The question is which of 10 crystals that contain potassium has a formation energy within 0.10 eV/atom of −0.93 eV/atom. r2SCAN calculations in VASP are done for one candidate at a time.

For each candidate, the volume per atom is already known from earlier calculations and is shown in the table.

| candidate | structure | volume per atom (Å³) |
|---|---|---|
| KLaHf2O6 | Pmm2 | 13.74 |
| Rb3KSn2I12 | P1 | 44.10 |
| KGe2Br5 | I4/mcm | 30.95 |
| RbKNaInCl6 | F-43m | 28.07 |
| CsRb2KZr2F12 | P3m1 | 17.47 |
| Rb2KAsCl3F3 | Fmm2 | 25.21 |
| K5CuS3 | P-62m | 31.71 |
| K2SnI4BrCl | I4mm | 39.20 |
| KLaHfTiO6 | F-43m | 12.79 |
| K2TiCl6 | Fm-3m | 26.09 |

The choice was guided by earlier results for crystals that contain potassium, in which a larger volume per atom mostly comes with a higher formation energy.

The first candidate is KGe2Br5, with a formation energy of −1.05 eV/atom. The result is too low, so a crystal with a larger volume per atom is chosen next: K5CuS3, with 31.71 Å³. It gives −1.00 eV/atom. This is the crystal being searched for, and the search ends after two runs.